We want the biaxial strain in the (001) plane at which CuInS2 (I-42d) has a minimum direct gap of 0.310 eV, with a tolerance of 0.007 eV. Each run is an r2SCAN calculation in the unnamed code. Only the following settings can be used in a run: 0, +1, +2 and +3 %.

Run 1 is at 0 % and gives 0.358 eV. The result of the first run, made at the edge of the range of settings, was above the target. This leaves settings on one side only. Of these, +2 % is run next, with the result 0.265 eV. A linear estimate from the last two runs puts the target near +1.0 %. We use the closest available setting, +1 %. It gives 0.308 eV. This lies within the tolerance around the target, and the search is complete after three runs.